The aim is to find the pressure at which Ba2ZrTiO6 (P4/mmm) has a mean nearest-neighbour distance of 2.1684 Å, within 0.0020 Å. Each run is a rigid-ion Morse calculation in LAMMPS. The available settings are 0, 3, 6 and 12 GPa, and runs at any other setting are not possible.

The search begins at 0 GPa, which gives 2.1807 Å. Value too high. The correction follows from the fact that pressure usually brings the atoms closer together, so 6 GPa is run next and gives 2.1573 Å.

The last two results, joined by a straight line, reach the target at about 3.2 GPa. At 3 GPa, the nearest available setting, the result is 2.1685 Å. This matches the target within tolerance. Three runs in total.